**Searching crystals that contain silicon for a chosen estimated Vickers hardness**

The question is which of 10 crystals that contain silicon reaches an estimated Vickers hardness of 3.17 GPa, to within 0.60 GPa. Each candidate is calculated separately with PET-MAD-S 1.6, using UPET.

Earlier calculations give the bulk modulus of each candidate, as listed below.

| candidate | bulk modulus (GPa) |
|---|---|
| SiSn7 (P-43m) | 42.39 |
| Si4GeC5 (Imm2) | 200.53 |
| SiGe (Cm) | 77.64 |
| SiGeSn2 (Pmm2) | 53.52 |
| Si3Ge3N8 (Cc) | 204.19 |
| Si4Ge5Sn2C (Cm) | 76.41 |
| SiGeSn2 (R3m) | 49.83 |
| Si7C3 (R3m) | 131.37 |
| Si6Ge7Sn (R3m) | 73.45 |
| Si7Ge (I-42m) | 84.83 |

The choice is guided by earlier results for crystals that contain silicon. In these, the crystals with a higher bulk modulus mostly also have a higher estimated Vickers hardness.

Candidate 1 is Si7C3, with a calculated estimated Vickers hardness of 12.30 GPa. To lower the result, we choose a lower bulk modulus. The candidate SiGeSn2 (Pmm2) (53.52 GPa) gives 4.31 GPa. Linear estimate: a bulk modulus of about 42.41 GPa. Nearest candidate left: SiSn7, with 42.39 GPa. Result: 3.04 GPa. The result lies within the tolerance around the target, which makes this crystal the answer to the search.